## Searching crystals that contain tin for a target minimum direct gap

This exercise looks for a minimum direct gap of 1.87 eV, within 0.05 eV, among 14 crystals that contain tin. Candidates are run one after the other with PBEsol in GPAW 26.7.0. Structure relaxation was done separately, with rev-vdW-DF2, before these runs.

For guidance we use the mean atomic mass, which is known for all candidates:

| candidate | structure | mean atomic mass (u) |
|---|---|---|
| Ge2Sn2Te3Se | Pm | 105.6 |
| Ge2Sn2TeSe3 | Pm | 93.4 |
| GeSnS2 | Pmc2_1 | 63.9 |
| Zn2SnTeSe2 | P3m1 | 89.2 |
| SnPbO2 | P4mm | 89.5 |
| SnPbO2 | Pma2 | 89.5 |
| GeSnO2 | P4mm | 55.8 |
| ZnSn3O4 | Cm | 60.7 |
| Sn2SeS | Pmn2_1 | 87.1 |
| ZnSnO2 | P4mm | 54.0 |
| Ge3SnSe3S | Pm | 75.7 |
| Sn2SeS | Amm2 | 87.1 |
| ZnSnS2 | P-6m2 | 62.1 |
| GeSnSe2 | Pmc2_1 | 87.3 |

Earlier results for crystals that contain tin show that those with a higher mean atomic mass mostly have a smaller minimum direct gap. This guides the choice of the next candidate.

1. For Ge2Sn2TeSe3, the first candidate, the calculation gives 0.55 eV.
2. The value is too low. ZnSnO2, with a lower mean atomic mass of 54.0 u, comes next and gives 1.85 eV.

This crystal is the one that was looked for, and the search ends.